Films with (110) faces that contain oxygen screened for a given electron affinity

Calculations with PBE in CP2K were made, one candidate at a time, to find which of 13 films with (110) faces that contain oxygen had an electron affinity of 3.7 eV within 0.1 eV. For each candidate the band gap was known from earlier calculations, as listed in the following table.

| candidate | crystal structure | film | band gap (eV) |
|---|---|---|---|
| Zn2NiO3(110) | – | 10 Å, Ni at the surface | 0.28 |
| Cd2As2O7(110) | C2/m | 5.6 Å | 1.83 |
| HfSiO4(110) | I4_1/amd | 7.0 Å | 4.24 |
| LaTaO4(110) | C2/m | 7.7 Å | 4.21 |
| TaAlO4(110) | I4_1md | 4.6 Å | 3.92 |
| ZnO(110) | zinc blende | 9.8 Å | 1.16 |
| NbNO(110) | I4_1md | 4.2 Å | 1.07 |
| Ge2N2O(110) | – | 9 Å, N at the surface | 1.71 |
| Mg5Zn2O7(110) | – | 10 Å, Zn at the surface | 1.16 |
| NbCrO4(110) | I4_1md | 9.4 Å | 0.93 |
| CaSeO3(110) | Pnma | 7.8 Å | 4.00 |
| Ge6Sb2N4O3(110) | – | 9 Å, Sb at the surface | 0.44 |
| CaO(110) | rock salt | 3.4 Å | 2.45 |

For films with (110) faces that contain oxygen, a larger band gap had mostly gone with a smaller electron affinity in earlier results, and this was used to decide which candidate to try. The calculation for Mg5Zn2O7(110), taken first, gave 4.5 eV. This was too high, so a crystal with a larger band gap came next: Ge2N2O(110), whose band gap was 1.71 eV. It gave 5.1 eV. Against the rule of thumb, Ge2N2O(110) took the result further from the target. The band gap was clearly not the only factor, and the search continued. Since the value exceeded the target, TaAlO4(110), with its larger band gap of 3.92 eV, was taken next, giving 4.1 eV. Too high, so the search moved to a larger band gap, choosing HfSiO4(110) at 4.24 eV. It gave 3.7 eV. That result was within the tolerance, and the search among the crystals ended with this one.